### Finding the biaxial strain in the (0001) plane that gives NbW2MoS8 (P3m1) a chosen density

What biaxial strain in the (0001) plane gives NbW2MoS8 (P3m1) a density of 6.72 g/cm³, within 0.02 g/cm³? GFN1-xTB calculations in tblite provide the answer. Calculations are available only at -3, -2, -1 and 0 %.

The first run, at 0 %, gives 6.62 g/cm³. The value so far is too low. Since stretching a crystal usually lowers its density, the next setting is -2 %, which gives 6.85 g/cm³. By a straight line through the last two points the target lies at about -0.9 %. The run at -1 %, nearest to it, gives 6.73 g/cm³. The target is reached at -1 %, where the value is 6.73 g/cm³.

The following table gives every run in the sequence in which it was carried out.

```
strain (%),density (g/cm³)
0,6.62
-2,6.85
-1,6.73
```